The pressure is sought at which ZnSe (rock salt) has a density of 7.10 g/cm³, with a tolerance of 0.03 g/cm³. Calculations with PBEsol in the unnamed code decide the question. Only the settings 0, 2, 4 and 8 GPa can be computed.

A first calculation at 0 GPa returns 6.55 g/cm³. The current result is too low, and pressure raises the density. The search therefore moves to 4 GPa. Result: 6.85 g/cm³.

From the last two runs a linear estimate gives about 7.3 GPa, so the next run is at 8 GPa, the nearest setting to it. It returns 7.10 g/cm³. With this result the target of 7.10 g/cm³ is reached within the tolerance, and the search stops.